**Finding the share of O replaced by S at which Sr2CuO3 (Immm) reaches a wanted mean nearest-neighbour distance**

This search targets a mean nearest-neighbour distance of 2.37 Å (within 0.02 Å) for Sr2CuO3 (Immm), varying the share of O replaced by S. All runs use MACE-MPA-0 in MACE 0.3.16. Runs can be performed at 0, 33.3, 66.7 and 100 %, but not at any intermediate setting.

A first run at 33.3 % gives 2.20 Å. The value is below the target. A second run at 66.7 % is needed to find the direction, and gives 2.38 Å. This lies within the tolerance, which completes the search. To hit 2.37 Å exactly, interpolation suggests a setting of about 64.8 %.